I ask at which pressure the electronic permittivity of MgGeO3 (R32) reaches 3.832, within 0.006, and answer this with PBE calculations in VASP 6.6.1. Only the settings 0, 2, 4 and 8 GPa could be computed, so the answer has to be chosen from among them.

I begin at 0 GPa, where I find 3.867. My first result, obtained at one limit of the settings, exceeded the target. With only one direction left to explore, I ran 2 GPa next and obtained 3.835. This is close enough to 3.832 to meet the tolerance, and I stopped there.